Dependence of the minimum direct gap of GaBP2 (P3m1) on biaxial strain in the (0001) plane

The aim is to find the biaxial strain in the (0001) plane for which GaBP2 (P3m1) has a minimum direct gap of 1.01 eV, to within 0.03 eV. Calculations with SCAN, carried out in GPAW, serve this purpose. Only the settings 0, +1.2, +2.4 and +3.6 % are accessible to calculation.

An initial calculation at 0 % yields 1.34 eV.

The search began at the edge of the range of settings, where the computed value proved too high. All remaining candidates lie on a single side, and among them +2.4 % is examined next, with a result of 1.09 eV.

According to a linear estimate from the last two runs, the target lies at about +3.2 %. The calculation is carried out at +3.6 %, the nearest available setting, and produces 0.96 eV.

The search ends without a setting that meets the tolerance. The target of 1.01 eV falls between the values obtained for +2.4 % and +3.6 %, two neighbouring settings, and the nearer result is that of +3.6 %, namely 0.96 eV. Interpolating linearly between them gives an estimate of about +3.1 %.

The table that follows lists each run in the order in which it was made.

| strain (%) | minimum direct gap (eV) |
|---|---|
| 0 | 1.34 |
| 2.4 | 1.09 |
| 3.6 | 0.96 |